The aim of this part was to find the strain along [001] under uniaxial stress at which the mean nearest-neighbour distance of NdAl2Ni (Cmcm) reached 2.590 Å, within 0.002 Å. To answer this, calculations were run with PET-OMat-S in UPET. We were able to run the calculations at -2, -1, 0, +1 and +2 % and at no other settings.

At +2 %, the first calculation gave 2.601 Å.

At this point the value was too high. From physics, stretching a crystal usually moves its atoms apart. Following this, 0 % was run next and gave 2.579 Å.

From a straight line through the two most recent runs, the target lay at about +1.0 %. The next run was made at +1 %, the nearest available setting, and gave 2.590 Å.

This was within the tolerance of the target, so the search ended.